## A target elastic constant C33 among crystals that contain palladium

Among 12 crystals that contain palladium, the search looks for one with an elastic constant C33 of 307.65 GPa, within 10.00 GPa. Each candidate is calculated separately with MEAM in LAMMPS.

Earlier calculations give the volume per atom of each candidate, listed below.

| candidate | structure | volume per atom (Å³) |
|---|---|---|
| NiPd5 | P-3m1 | 14.2 |
| AlPd8 | I4/mmm | 14.3 |
| Co3Pd2 | R-3m | 12.7 |
| V4Pd5 | I4/mmm | 14.4 |
| Co3Pd2 | I4/mmm | 12.5 |
| Ni3Pd2 | I4/mmm | 12.6 |
| NiPd | WC type | 13.2 |
| FePd | R-3m | 13.7 |
| Ni6Pd | R-3 | 11.6 |
| Co5Pd3 | P-6m2 | 12.6 |
| Ni3Pd4 | R-3m | 13.4 |
| NiPd | P-3m1 | 13.1 |

In crystals that contain palladium, the elastic constant C33 is mostly lower when the volume per atom is larger, as earlier results show. The search uses this trend to pick candidates.

The first run, for AlPd8, yields an elastic constant C33 of 228.87 GPa. Since the value is below the target, a crystal with a smaller volume per atom is chosen next. This is FePd, at 13.7 Å³, and it gives 203.12 GPa. Against expectation, FePd moves the result away from the target. Since volume per atom does not account for everything, the search proceeds. Since the value is below the target, a crystal with a smaller volume per atom is chosen next. This is Co3Pd2 (R-3m), at 12.7 Å³, and it gives 471.58 GPa. The linear estimate from the last two results is a volume per atom of about 13.3 Å³. The closest remaining candidate is Ni3Pd4, with 13.4 Å³. It gives 291.48 GPa. From the last two results, a linear estimate puts the target at about 13.3 Å³ in volume per atom. Among those left, NiPd (WC type) is nearest at 13.2 Å³, and its result is 306.30 GPa. The value meets the target 307.65 GPa within the tolerance, so this crystal is the result of the search.